## Finding the pressure that gives TiCo2IrSi4 (Pm) a wanted lattice parameter b

Calculations with PET-OMAD-S in UPET 0.3.1 are used to determine the pressure at which the lattice parameter b of TiCo2IrSi4 (Pm) comes to 3.627 Å, within a tolerance of 0.004 Å. A run is possible at each of 0, 4, 8, 12 and 16 GPa, and these are the only settings we can use.

At 0 GPa, the initial run gives a value of 3.684 Å. The result up to this point is too high. It is known that pressure usually shortens the lattice parameters, so the setting has to be shifted accordingly, and with 8 GPa the calculation gives 3.646 Å.

A linear estimate from the last two runs places the target at roughly 12.0 GPa, so the next run is at the nearest available setting, 12 GPa. It gives 3.626 Å. This meets the target of 3.627 Å within the tolerance, and so the search is finished.